# Picking, from crystals that contain iron, a crystal with a chosen longitudinal speed of sound

The task is to find, among 10 crystals that contain iron, a crystal whose longitudinal speed of sound is 6.555 km/s within 0.100 km/s. Each candidate is computed in turn with MACE-MPA-0 in MACE. Earlier calculations give the following values of volume per atom for the candidates.

| candidate | volume per atom (Å³) |
|---|---|
| MnFe2 (I4/mmm) | 10.95 |
| GaFe2P (P2_1) | 11.56 |
| MnFe4Ni3Pt2 (Pm) | 12.76 |
| Fe5CoTe6 (P-3m1) | 18.32 |
| FeNi7 (Fm-3m) | 11.03 |
| Zr6FeS2 (P-62m) | 18.34 |
| NaLiFe4O6 (P-3m1) | 10.67 |
| InFe2Co4Si (R-3m) | 12.19 |
| MnFeNiPt (P4mm) | 13.49 |
| FeAu4 (R-3m) | 17.10 |

Since earlier results for crystals that contain iron show that a larger volume per atom mostly comes with a lower longitudinal speed of sound, the volume per atom serves as a guide.

We begin with MnFe2 and obtain 4.713 km/s. To bring the value up, the next candidate has a smaller volume per atom: NaLiFe4O6 (10.67 Å³). It returns 6.495 km/s. With this crystal the search ends after two runs.